**Thickness of a film with (110) faces and the electron affinity of AlP (zinc blende)**

Calculations with PW91 in PySCF show at which thickness of a film with (110) faces the electron affinity of AlP (zinc blende) comes to 4.721 eV, within 0.020 eV. Before these calculations, the structures were relaxed with a different method, PBEsol. The available settings are 5.8, 9.7, 13.6 and 17.4 Å. No others can be used.

A first run at 5.8 Å gives 5.222 eV.

The search started from an extreme setting. That run gave a value that was too high. All remaining settings therefore lie on one side. The next choice was 13.6 Å, which gave 4.710 eV.

This matches the target within the tolerance, so the search ends after two runs.